At what biaxial strain in the (110) plane does the volume per atom of BaSrHf2O6 (P4/mmm) reach 14.318 Å³, within 0.030 Å³? We answer this with PET-OMAD-S calculations in UPET. Only -1.6, -0.8, 0, +0.8 and +1.6 % can be used as settings for the runs.

The first run, at -1.6 %, gives 13.733 Å³. So far the result is too low, and stretching a crystal usually gives it more volume. That points to -0.8 %, which gives 13.880 Å³. The last two points, joined by a straight line, meet the target at about +1.58 %. We used +1.6 %, the nearest setting, which gives 14.325 Å³. This is close enough to 14.318 Å³, and the search ends after three runs.